## Looking through crystals of two elements for a given longitudinal speed of sound

Among 12 crystals of two elements, which one reaches a longitudinal speed of sound of 10.20 km/s within 0.20 km/s? The longitudinal speed of sound is calculated for a single candidate at a time, using PBEsol in the unnamed code. For each candidate, the mean nearest-neighbour distance is available from previous calculations and is listed below.

| candidate | structure | mean nearest-neighbour distance (Å) |
|---|---|---|
| CsIn | Fd-3m | 3.63 |
| SnC7 | P-43m | 1.70 |
| LiGa2 | fluorite | 2.54 |
| PtGe2 | Pnnm | 2.50 |
| TiNb2 | CdI2 type | 2.78 |
| HgS | zinc blende | 2.54 |
| ScCo2 | cubic Laves | 2.53 |
| Nb3W5 | Im-3m | 2.76 |
| PtSb | NiAs type | 2.75 |
| NbO2 | C2/m | 1.93 |
| In2Rh | P4/mmm | 2.73 |
| CrSi2 | I4/mmm | 2.45 |

Among crystals of two elements, a larger mean nearest-neighbour distance has mostly gone together with a lower longitudinal speed of sound in earlier results. This helps us decide which candidate to try.

Starting with CrSi2, we get 9.36 km/s. That is too low, so next comes a crystal with a smaller mean nearest-neighbour distance: NbO2, whose mean nearest-neighbour distance is 1.93 Å. It gives 6.80 km/s. With NbO2, the result went away from the target, contrary to the rule of thumb. Clearly the mean nearest-neighbour distance is not the whole story, but we continue. To bring the result up, we choose SnC7, whose mean nearest-neighbour distance is smaller at 1.70 Å. The calculation gives 10.25 km/s. With this result inside the tolerance, the search has found its crystal after three runs.